Of 13 crystals that contain indium, we looked for one with a volume per atom of 16.625 Å³ to within 0.700 Å³, calculating the volume per atom with PBEsol in VASP for one candidate at a time. The known mean atomic mass of all candidates is given below.

```
candidate            mean atomic mass (u)
Y2Sc4GaInN8 (Pm)                    40.89
LiIn5Te8 (C2)                      114.42
Sc3GaIn2N6 (Cm)                     43.19
InAuSn2 (P4mm)                     137.30
GaInTe2 (I4/mcm)                   109.94
Al2InBSb2P2 (Pmm2)                  60.63
ScNbInC (P-6m2)                     66.17
AlIn2As3 (Imm2)                     80.23
Ga2InAs2P (Imm2)                    72.51
GaIn5As2N4 (P31m)                   70.81
LiInW2O8 (P2)                       51.45
Sc6InSnB2 (Fm-3m)                   52.49
Al2GaIn3Sb4As2 (C2)                 92.09
```

Earlier results for crystals that contain indium showed that those with a higher mean atomic mass mostly had a larger volume per atom, and this guided the choice.

1. First, GaIn5As2N4 was calculated and gave 18.251 Å³.
2. Since the result was too high, we chose ScNbInC, with a lower mean atomic mass of 66.17 u. It gave 16.395 Å³.

This was the crystal the search had been looking for, found after two runs.